Finding the biaxial strain in the (100) plane that gives As3N5 (Imm2) its target density

The question for As3N5 (Imm2) is at which biaxial strain in the (100) plane its density reaches 5.09 g/cm³, within 0.02 g/cm³. We are answering it with SevenNet-0 calculations in SevenNet. For now, the set of settings we can run is limited to -2.4, -1.2, 0, +1.2 and +2.4 %.

At +2.4 %, the starting point, the result is 4.87 g/cm³. Our current value is too low, and stretching a crystal usually lowers its density. That tells us which side to search, so the next setting was 0 %, giving 5.09 g/cm³. With that inside the tolerance, we can stop. The search used two runs altogether.